The share of Cd replaced by Hg is to be found at which Cd8Te6SeS (Pmm2) has a density of 7.17 g/cm³, within 0.10 g/cm³. Calculations are done with MACE-MPA-0+D3(BJ) in MACE 0.3.16. Calculations are possible at 0, 37.5, 50, 75 and 100 % and at no other setting.

The first run is made at 0 %. Result: 5.62 g/cm³. An extreme setting was used first and produced a result below the target. Only one side of the range is left to search. 50 % gave 6.67 g/cm³. A straight line through the two latest results meets the target at about 74 %. The setting 75 % is taken as nearest and gives 7.21 g/cm³. The target is reached within the tolerance, and the search is stopped.

The table below lists the runs described above, in the sequence in which they were performed.

| share replaced (%) | density (g/cm³) |
|---|---|
| 0 | 5.62 |
| 50 | 6.67 |
| 75 | 7.21 |